Which of 15 crystals of four elements has a maximum zone-centre phonon frequency without LO shift of 163 cm⁻¹, within 20 cm⁻¹? The maximum zone-centre phonon frequency without LO shift is calculated with SevenNet-0 in SevenNet, one candidate at a time.

The candidates are listed below together with their known mean atomic masses.

| candidate | structure | mean atomic mass (u) |
|---|---|---|
| Ca2ZrRuO6 | P4/mmm | 36.84 |
| Mn6AlGaC2 | P4/mmm | 45.04 |
| Sc2PdPtBi2 | R3m | 134.90 |
| MgZnHg2Te4 | Pmm2 | 125.16 |
| SrTiAl2O6 | R32 | 28.54 |
| TaOsBi2O8 | I-4 | 76.43 |
| NaBiTeSe | R3m | 109.64 |
| Sr3ZrSn2O9 | P-3m1 | 49.03 |
| ZrHfNbN3 | Imm2 | 67.44 |
| EuZrS2F2 | P4mm | 57.55 |
| GaInSbP | Pmm2 | 84.32 |
| AlGa2InSb4 | Cm | 96.04 |
| Ba3ZrSn2O9 | Cmmm | 58.98 |
| Mg2TiCrO6 | P4/mmm | 24.45 |
| La2VAlO6 | P4/mmm | 45.17 |

Since earlier results for crystals of four elements show that those with a higher mean atomic mass mostly have a lower maximum zone-centre phonon frequency without LO shift, the mean atomic mass of each candidate offered a guide to where its maximum zone-centre phonon frequency without LO shift would lie.

The search starts with SrTiAl2O6, which gives a maximum zone-centre phonon frequency without LO shift of 827 cm⁻¹. The result lies above the target. The next candidate therefore has a higher mean atomic mass: NaBiTeSe, at 109.64 u, which gives 144 cm⁻¹. The search ends here, as this crystal is the one that was looked for.